Using r2SCAN in VASP, we search for the pressure that gives SnTe (rock salt) a volume per atom of 32.01 Å³, within 0.07 Å³. Only the settings 0, 0.5, 1, 1.5 and 2 GPa were available for the calculations.

We start at 2 GPa, which gives 31.02 Å³. The value so far is too low. Since pressure lowers the volume per atom, the next setting should lie on the side that corrects this, so we try 1 GPa, which gives 31.64 Å³. From the last two runs, a linear estimate gives about 0.40 GPa. We take the nearest available setting, 0.5 GPa, and obtain 31.98 Å³. The result is within the tolerance, so the search is complete after three runs in total.